## Matching a required band gap within crystals that contain niobium

This entry searches 9 crystals that contain niobium for a band gap of 3.24 eV within 0.10 eV, calculating one candidate at a time by HSE06 in VASP. Before these calculations I relaxed the crystal structures with a different method, PBE+D3(BJ). I list the candidates with their mean atomic mass, which is known in advance.

\begin{tabular}{lrr}
\hline
candidate & structure & mean atomic mass (u) \\
\hline
NaNbSb2O6 & P4mm & 46 \\
NbSeS & P-1 & 68 \\
Nb3WSe4S4 & P1 & 76 \\
NbSe2Br2 & C2/m & 82 \\
KNbSb2O6 & P4mm & 47 \\
TaNbMo2O11 & R3m & 43 \\
NbCl5 & P2\_1/c & 45 \\
Nb4Te3Se2S3 & Pm & 84 \\
NbCl4 & C2/m & 47 \\
\hline
\end{tabular}

In earlier results for crystals that contain niobium, crystals with a higher mean atomic mass mostly had a smaller band gap. I rely on this when picking the next candidate.

A first calculation, for KNbSb2O6, gives a band gap of 1.71 eV.

That is too low, so I turn to a crystal with a lower mean atomic mass: TaNbMo2O11, whose mean atomic mass is 43 u. It gives 3.74 eV.

On a straight line through the last two results the target lies at a mean atomic mass of about 44 u, so I go to NbCl5, which comes nearest among the rest at 45 u. It yields 3.28 eV.

So this is the crystal the search was meant to find.